Finding a crystal with a chosen maximum atomic spin moment among crystals that contain manganese

The aim is to find which of 11 crystals that contain manganese has a maximum atomic spin moment of 4.517 μB, within 0.060 μB. The maximum atomic spin moment is calculated for one candidate at a time with r2SCAN in the unnamed plane-wave code.

The volume per atom of each candidate is known from earlier calculations and is listed in the table below.

\begin{tabular}{lr}
\hline
candidate & volume per atom (Å³) \\
\hline
MnCuAgSiTe4 (I-4) & 28.890 \\
MnFeNiPt (Pmm2) & 13.226 \\
MnFe3 (Cu3Au type) & 12.797 \\
Mn3Ge2Sn (P6/mmm) & 16.173 \\
MnCuSb (I-4m2) & 18.756 \\
MnBiO3 (R3) & 12.303 \\
SrMnSO6 (P312) & 11.682 \\
MnFePd6 (Fm-3m) & 14.591 \\
MnPd (CsCl type) & 15.041 \\
MnGaRu2 (Heusler) & 13.220 \\
La2MgMnO6 (R-3) & 11.640 \\
\hline
\end{tabular}

The choice was guided by earlier results for crystals that contain manganese, among which those with a larger volume per atom mostly also have a larger maximum atomic spin moment.

1. For the first candidate, MnFe3, the result is 3.569 μB.
2. Too low, so a crystal with a larger volume per atom is tried: MnCuSb, at 18.756 Å³, which gives 4.195 μB.
3. The result is below the target, so we choose a crystal with a larger volume per atom, namely MnCuAgSiTe4 (28.890 Å³). It gives 4.516 μB.

The search stopped here, since this crystal gives the required value within the tolerance.